# Picking out a crystal with the right density from crystals of four elements

Which of these 12 crystals of four elements has a density of 7.944 g/cm³, to within 0.200 g/cm³? To find out, we calculate the density for one candidate at a time, using PBEsol in VASP 6.6.1. Before we start, it helps to look at the known mean atomic mass of each candidate, listed below.

```
candidate           mean atomic mass (u)
CaCo2SnO6 (R32)                     37.3
Sc2GaBN4 (P3m1)                     28.3
HfTiSiGe (Pmma)                     81.8
AlGaB4N6 (Pm)                       18.7
MnFeCo3Ni3 (R-3m)                   58.0
ZrTa5NiGe2 (Amm2)                  133.3
Zn2GaCuS4 (I-42m)                   49.0
WMoSO3 (Amm2)                       60.0
Hf2TiNb2C5 (I4mm)                   65.1
Ca2TiTaO6 (P4/mmm)                  40.5
Sr2YNbO6 (P4/mmm)                   45.3
Cs4IClF2 (P4/m)                     91.5
```

Let us use what is already known about crystals of four elements. For these crystals, earlier results show that a higher mean atomic mass mostly comes with a higher density, and this helps us decide which candidate to try.

We start with HfTiSiGe, whose density comes out as 8.368 g/cm³. Since the value exceeds the target, the next candidate should have a lower mean atomic mass. The calculation for Hf2TiNb2C5, whose mean atomic mass is 65.1 u, gives 9.577 g/cm³. With Hf2TiNb2C5, the value went the wrong way, even though the rule of thumb suggested otherwise. This shows that the mean atomic mass alone does not decide the result. The search goes on. To bring the value down, a crystal with a lower mean atomic mass is needed. Zn2GaCuS4, with a mean atomic mass of 49.0 u, gives 4.340 g/cm³. From a straight line through the two most recent results, we aim for a mean atomic mass of about 60.1 u. The nearest candidate left is WMoSO3, at 60.0 u, and the calculation gives 7.966 g/cm³. This matches the target of 7.944 g/cm³, so this crystal is the one we were looking for. The search took four runs.